Among 11 crystals of four elements, we looked for a crystal whose density came to 3.9 g/cm³, to within 0.2 g/cm³, running PET-OMat-S in UPET for one candidate at a time.

The mean atomic mass of every candidate was already known and was listed as follows.

| candidate | mean atomic mass (u) |
|---|---|
| BaZrAl4Au4 (P4mm) | 112.4 |
| AlGaIn2P4 (P-4m2) | 56.3 |
| Ti3Ta3Si2C4 (P3m1) | 65.9 |
| Ba3Sr3Pb2S2 (P-4m2) | 115.3 |
| InFeBi2O6 (R3) | 68.5 |
| Mg14FeCuO16 (P4/mmm) | 22.4 |
| Cd3TeSeS (Cc) | 96.0 |
| Si3Ge2SnC2 (Cmm2) | 46.5 |
| ZrPd6Si3Ge3 (P-6m2) | 79.4 |
| ZrTi2NbSi4 (Pmmm) | 49.0 |
| Ti4NiPt3Ge4 (R3m) | 93.8 |

We relied on a trend from earlier results for crystals of four elements: a higher mean atomic mass mostly came with a higher density.

We started with Si3Ge2SnC2, which gave 4.6 g/cm³.

It was too high, so we went for a crystal with a lower mean atomic mass. That was Mg14FeCuO16, at 22.4 u, and it came out at 3.8 g/cm³.

That matched 3.9 g/cm³, which made this the crystal we had been after.